Which biaxial strain in the (11-20) plane yields a strain normal to the plane of 1.8 % (within 0.2 %) for Al2PN (P3m1)? We answer with PET-OMAD-S calculations in UPET. Only -2, -1, +1 and +2 % are available as settings for the runs.

The first run, at +2 %, gives -1.8 %. The current result is too low. We use the fact that a crystal that is stretched in a plane usually gets thinner across it and choose -1 % as the next setting. This run gives 0.8 %.

The last two runs, joined by a straight line, reach the target near -2.2 %. The run at -2 %, the nearest setting, returns 1.7 %. This matches the target 1.8 % within the tolerance, so no further run is needed. The search uses three runs.